13 sheets that contain oxygen are candidates. Goal: ionisation energy 6.173 eV within 0.200 eV. The ionisation energy of each is computed in turn with PBE+D3(BJ) in the unnamed code. The table below lists the mean nearest-neighbour distance of every candidate, taken from earlier calculations.

| candidate | form | mean nearest-neighbour distance (Å) |
|---|---|---|
| NiO2 | 3 layers | 1.88 |
| MgSn2O3 | single layer | 2.12 |
| LuBiS2O | 2 layers | 2.45 |
| V2O5 | single layer | 1.70 |
| PbO | single layer | 2.25 |
| SnO | 3 layers | 2.24 |
| Nb2O5 | 2 layers | 1.84 |
| Sn2PbO3 | 2 layers | 2.22 |
| HgSO4 | 2 layers | 1.61 |
| Bi2S2O | 2 layers | 2.50 |
| WMoO4 | 5 layers | 2.03 |
| CdMoTeO6 | 2 layers | 1.87 |
| LaYI2O2 | 2 layers | 2.65 |

Guide for the choice: in earlier results on sheets that contain oxygen, those with a larger mean nearest-neighbour distance mostly had a lower ionisation energy. Starting with HgSO4, the calculation gives 7.150 eV. A candidate with a larger mean nearest-neighbour distance should bring the value down. The next one is Nb2O5, whose mean nearest-neighbour distance is 1.84 Å, and it gives 9.261 eV. Against the rule of thumb, Nb2O5 lies further from the target. So mean nearest-neighbour distance does not decide alone. The search goes on. A candidate with a larger mean nearest-neighbour distance should bring the value down. The next one is LuBiS2O, whose mean nearest-neighbour distance is 2.45 Å, and it gives 4.891 eV. By a linear estimate from the last two results, the target lies at about 2.27 Å in mean nearest-neighbour distance. Next is PbO (2.25 Å): 4.722 eV. For PbO the result moved the wrong way. This shows that mean nearest-neighbour distance alone does not determine the outcome. The search continues. Being too low, the value calls for a smaller mean nearest-neighbour distance. For WMoO4, with 2.03 Å, the result is 6.199 eV. This is the crystal that was sought. The search ends.